Search over biaxial strain in the (0001) plane for a set volume per atom of NbW3S8 (P-6m2)

The question is which biaxial strain in the (0001) plane brings the volume per atom of NbW3S8 (P-6m2) to 16.527 Å³, within 0.060 Å³. Calculations with GFN1-xTB in tblite answer it. The set of possible settings is limited to -1.5, 0, +1.5 and +3 %.

First setting: 0 %. Result: 16.933 Å³.

So far the result is too high. Since stretching a crystal usually gives it more volume, the next setting is -1.5 %. It gave 16.512 Å³.

The value falls inside the tolerance. The search took two runs in all.

By interpolation, the setting for exactly 16.527 Å³ is about -1.45 %.